The aim here is to find the biaxial strain in the (110) plane at which the in-plane stress of Mn2Pd5Pt (P4/mmm) comes to 1.79 GPa, within 0.40 GPa. Each step is a PET-OMat-S calculation run in UPET 0.3.1. Calculations are available only at -1.6, -0.8, +0.8 and +1.6 %, so the answer has to be one of these settings.

The first run, at -0.8 %, gives -2.06 GPa.
Because more stretching needs more tensile stress and the current value is too low, the search moves to +1.6 %. The result there is 3.87 GPa.
Drawing a straight line through the last two results, we expect the target near +0.76 %. We therefore run at +0.8 %, the closest available setting, and obtain 1.95 GPa.
Since this is within the tolerance of the target value, the search is complete after three runs.